We look among 10 crystals that contain iron for a volume per atom of 16.68 Å³, within 0.40 Å³. The volume per atom is computed for a single candidate at a time, using LDA in CP2K 2026.2. The mean atomic mass of every candidate is already known. The table lists it.

```
candidate,structure,mean atomic mass (u)
FeP,NiAs type,43.41
FeSe,Pnma,67.41
Al6FeMo,C2/m,39.21
FeB4,Pnnm,19.82
Fe3Si,Fm-3m,48.91
MnFeTe2,P-4m2,91.50
FeNi2S4,spinel,43.07
Fe2TeSe3,Pm,79.37
FeSi,P6/mmm,41.97
CrFeB8,C2/m,19.43
```

Earlier results give a useful hint, at least for crystals that contain iron. The mean atomic masses and volumes per atom mostly move together. So a candidate with a higher mean atomic mass likely has a larger volume per atom. We start with Fe3Si. The result is 10.34 Å³. The result is below the target. We turn to a crystal with a higher mean atomic mass: Fe2TeSe3, at 79.37 u. Its result is 16.93 Å³. This crystal is the one that was sought, and the search stops.